Which of 11 crystals that contain osmium reaches a mean nearest-neighbour distance of 2.65 Å within 0.04 Å? I address this with PBE calculations in VASP 6.6.1, one candidate after another.

Each candidate's mean atomic mass is known in advance, as listed in the following table.

```
candidate,structure,mean atomic mass (u)
Fe5Pt2Os,Cmmm,107.45
Na2OsS4,P-62m,52.06
CaOsTeO2,P4/mmm,77.98
Ca2OsH6,Fm-3m,30.71
Zn4GaHgOs2,R-3m,114.04
CsOs2S6,Fd-3m,78.41
Zr2CuOs,P4/mmm,109.06
MgZrOs2C4,P4mm,68.00
Li2FeOsN6,R-3,34.40
TaOsBi2O8,I-4,76.43
ZrOs,CsCl type,140.73
```

In earlier results for crystals that contain osmium, candidates with a higher mean atomic mass mostly showed a larger mean nearest-neighbour distance. I choose the next candidate accordingly. MgZrOs2C4 is calculated first and gives 1.78 Å. The value lies below the target, so I select ZrOs, with a higher mean atomic mass of 140.73 u. I find 2.84 Å. Since the value is too high, the next candidate should have a lower mean atomic mass. I take Zn4GaHgOs2 (114.04 u), which yields 2.65 Å. I therefore take this crystal as the one I was looking for, since its result meets the target within the tolerance. In total I made three runs.